We sought the crystal among 13 crystals that contain sulfur whose band gap is 2.17 eV, within 0.10 eV. The band gap was calculated for one candidate at a time with PBE0 in VASP. Structural relaxation was carried out earlier with a separate method, r2SCAN.

The table below gives the known mean atomic mass for each candidate.

```json
[
  {"candidate": "InAsS4", "structure": "I-4", "mean atomic mass (u)": 53.0},
  {"candidate": "Y2CdS4", "structure": "spinel", "mean atomic mass (u)": 59.8},
  {"candidate": "CdHg2Se2S", "structure": "Imm2", "mean atomic mass (u)": 117.3},
  {"candidate": "NaCuH2S2", "structure": "Pm", "mean atomic mass (u)": 25.4},
  {"candidate": "Zn3Cd3Te4S2", "structure": "Pm", "mean atomic mass (u)": 92.3},
  {"candidate": "CdHgTeS", "structure": "Pmm2", "mean atomic mass (u)": 118.2},
  {"candidate": "ZnS", "structure": "wurtzite", "mean atomic mass (u)": 48.7},
  {"candidate": "Zn2CdS3", "structure": "I-4m2", "mean atomic mass (u)": 56.6},
  {"candidate": "Hf2Sn2Te3Se4S", "structure": "P1", "mean atomic mass (u)": 110.4},
  {"candidate": "MgSc4ZnS8", "structure": "F-43m", "mean atomic mass (u)": 37.6},
  {"candidate": "ZnCd2HgSe2S2", "structure": "Aem2", "mean atomic mass (u)": 89.1},
  {"candidate": "LuVS4", "structure": "I4_1/amd", "mean atomic mass (u)": 59.0},
  {"candidate": "GaInAu2S4", "structure": "I-42m", "mean atomic mass (u)": 88.3}
]
```

Among crystals that contain sulfur, a higher mean atomic mass mostly goes with a smaller band gap, according to earlier results. We use this to guide the search.

GaInAu2S4 was calculated first and gave a band gap of 1.11 eV. To raise the result, the next candidate needed a lower mean atomic mass. LuVS4, with 59.0 u, gave 2.12 eV. It is therefore the crystal that was looked for. The search required two runs.